Search among 11 crystals of space group P3m1 for a minimum optical phonon frequency of 23 cm⁻¹, tolerance 2 cm⁻¹. Each candidate run separately with PET-OMat-S in UPET 0.3.1.

Known from earlier runs: the bulk modulus of each candidate. See the table.

| candidate | bulk modulus (GPa) |
|---|---|
| GaB2Sb2As | 74.43 |
| Ga2InN3 | 144.03 |
| Al4SbAs3 | 59.92 |
| ZrCr2MoN4 | 231.22 |
| Mg2HgTe3 | 34.07 |
| NbCrMo2C2 | 235.13 |
| In2Ni2Au | 104.97 |
| AlGaIn4N6 | 133.57 |
| TiVCrN3 | 247.89 |
| ScAgS2 | 68.27 |
| Sc2CS | 79.79 |

Earlier results on crystals of space group P3m1: bulk modulus and minimum optical phonon frequency mostly rise together. A higher bulk modulus usually means a higher minimum optical phonon frequency. This guides which candidate to try.

First candidate: In2Ni2Au. Minimum optical phonon frequency: 80 cm⁻¹.

Over target, so lower bulk modulus next. Candidate Mg2HgTe3, bulk modulus 34.07 GPa. Result: 24 cm⁻¹.

This is the crystal we were looking for. The search ends.